Screening crystals that contain oxygen for a target mean nearest-neighbour distance

Which of these 12 crystals that contain oxygen has a mean nearest-neighbour distance of 1.68 Å, within 0.02 Å? The mean nearest-neighbour distance is calculated with PBE in SIESTA 5.4.2, one candidate at a time. For each candidate, the mean atomic mass is already available:

| candidate | structure | mean atomic mass (u) |
|---|---|---|
| MgZnO2 | C2/m | 30.4 |
| Ba3SrIn4O10 | P1 | 62.2 |
| ZrHClO | Pmm2 | 35.9 |
| LiFePO4 | R-3 | 22.5 |
| TiRePb2O6 | Fm-3m | 74.4 |
| LaMg2TaO6 | C2/m | 46.4 |
| LaCd2SbO6 | R-3 | 58.1 |
| AgBiO2 | R-3m | 87.2 |
| MgGa2O4 | spinel | 32.5 |
| Ba2RuO4 | I4/mmm | 62.8 |
| SrNbO3 | P4/mbm | 45.7 |
| ZrW3O8 | P2/m | 64.2 |

The choice is guided by earlier results for crystals that contain oxygen, where the mean nearest-neighbour distance is mostly larger when the mean atomic mass is higher.

A first calculation for Ba3SrIn4O10 gives a mean nearest-neighbour distance of 2.24 Å.

Too high. We move to a lower mean atomic mass and try LiFePO4 (22.5 u), which gives 1.68 Å.

That fits, so the search stops with this crystal.